Question: at which biaxial strain in the (010) plane does the maximum zone-centre phonon frequency without LO shift of TaNbIn2O8 (P2) reach 803 cm⁻¹, within 1 cm⁻¹? Calculations with PBEsol in the unnamed code answer it. Runs can be made only at -1.5, -0.75, 0, +0.75 and +1.5 %. Settings in between cannot be run.

A first calculation at 0 % yields 796 cm⁻¹. Too low. A single run cannot tell which way to go. The next run is at -1.5 %: 809 cm⁻¹. By a linear estimate the target lies near -0.81 %. The nearest setting available is -0.75 %. Result: 803 cm⁻¹. This lies within the tolerance. The search ends.